I look for a formation energy of -2.711 eV/atom, within 0.070 eV/atom, among 12 crystals that contain scandium. The calculations are done with r2SCAN in the unnamed plane-wave code, one crystal at a time.

Here is the mean nearest-neighbour distance of each candidate, as found in earlier calculations.

| candidate | structure | mean nearest-neighbour distance (Å) |
|---|---|---|
| ScIn3O6 | R3 | 2.104 |
| KScTi2O6 | P4/mmm | 2.057 |
| Sc4AlInN6 | Pm | 2.195 |
| LiSc2Ru | Heusler | 2.823 |
| Sc3GaN4 | C2/m | 2.168 |
| ScGaO3 | Pmn2_1 | 1.957 |
| ScN | rock salt | 2.249 |
| Ba2Sc3GaO8 | P3 | 2.036 |
| Y2ScAg3O6 | C2/m | 2.104 |
| YSc3InN5 | I4mm | 2.241 |
| LuScZr2O7 | Imma | 2.108 |
| Sr2ScNbO6 | P4/mmm | 2.133 |

For crystals that contain scandium, I know from earlier results that the formation energy mostly rises with the mean nearest-neighbour distance. Where I need a higher formation energy, I pick a candidate whose mean nearest-neighbour distance is larger. To begin, I calculate Sc4AlInN6 and obtain a formation energy of -1.605 eV/atom. That is too high, so I turn to a crystal with a smaller mean nearest-neighbour distance: ScGaO3, at 1.957 Å. It gives -2.716 eV/atom. This is near enough to -2.711 eV/atom, and I take this crystal as the one sought.